For In2Se3 (R-3c), we vary the biaxial strain in the (0001) plane until the in-plane stress matches 1.68 GPa within 0.20 GPa. All runs use PET-MAD-S 1.6 in UPET 0.3.1. The available settings are limited to -1.6, -0.8, +0.8 and +1.6 %.

The search begins at -0.8 %, which gives -0.98 GPa.

We know that more stretching needs more tensile stress. As the present value is too low, the search continues with +1.6 % and obtains 1.82 GPa. The result meets the target of 1.68 GPa within the tolerance, so the search stops after two runs.